Using PW91 in SIESTA 5.4.2, we search for the strain along [001] under uniaxial stress that gives AlGaB2N4 (Amm2) a minimum direct gap of 3.31 eV, within a tolerance of 0.01 eV. The geometries come from an earlier relaxation with PBEsol. Calculations can be done at -2, -1, 0, +1 and +2 % and at no other settings.

The first run, at 0 %, gives 3.28 eV. The value is too low, and one run alone does not show the direction, so we add a run at -1 %. Result: 3.23 eV.

Drawing a straight line through the last two results, we expect the target at about +0.6 %. At +1 %, the nearest setting we can use, the result is 3.33 eV. The target of 3.31 eV lies between the results for 0 % and +1 %, but neither is within the tolerance. The closest is +1 %, with 3.33 eV. A straight line between the two results would reach the target at about +0.6 %.